Our aim is to tune the strain along [100] under uniaxial stress until the volume per atom of LiPN2 (I-42d) equals 9.329 Å³ within 0.010 Å³, with every step computed using AM05 in VASP. Runs can be made at -1, 0, +1 and +2 %, but not at values in between or beyond these.

We begin at 0 %, where the calculation yields 9.346 Å³. The result up to this point is too high. It is known that stretching a crystal usually gives it more volume, so the setting has to be shifted accordingly, and with −1 % the calculation gives 9.297 Å³. Between the neighbouring settings −1 % and 0 % the result passes the target of 9.329 Å³, but neither of them lands within the tolerance. The search therefore stops here, with 0 % as the closest setting at 9.346 Å³. Drawing a straight line between the two results, one would expect to hit the target at about −0.3 %.